## Finding the biaxial strain in the (001) plane that gives HfPtSi (Pnma) the desired density

The search described below seeks the biaxial strain in the (001) plane at which HfPtSi (Pnma) has a density of 13.807 g/cm³, within 0.040 g/cm³, with every run done with PET-MAD-S 1.6 in UPET. Runs are available at 0, +1.2, +2.4 and +3.6 % and at no other settings, which means the setting in question can only be one of these.

The first run, at 0 %, gives 13.892 g/cm³. It is known that stretching a crystal usually lowers its density. With the current value too high, this pointed the search toward +2.4 %, and the run there gave 13.481 g/cm³. The target now lies between the results at 0 % and +2.4 %, so the next run is made at +1.2 %, between the two, and gives 13.687 g/cm³. Here the search stops short of success: the target 13.807 g/cm³ lies between the results for 0 % and +1.2 %, with no setting in between, and neither result is within the tolerance. The closer one is 0 %, at 13.892 g/cm³, and linear interpolation suggests about +0.5 %.